## Adjusting the biaxial strain in the (010) plane to bring AlIn2SbAs2 (Imm2) to a target density

At what biaxial strain in the (010) plane does the density of AlIn2SbAs2 (Imm2) reach 5.04 g/cm³, within 0.02 g/cm³? To be settled by PBE calculations in CP2K. Possible settings for the runs: -2.4, -1.2, 0, +1.2 and +2.4 % only.

Starting at 0 % gives 4.89 g/cm³.
The result is too low, and stretching a crystal usually lowers its density. Moved to -1.2 % accordingly, which gives 4.97 g/cm³.
Drawing a straight line through the last two points puts the target near -2.3 %. The closest setting on offer is -2.4 %. Result: 5.05 g/cm³.
This is close enough to 5.04 g/cm³, so the search ends here, after three runs.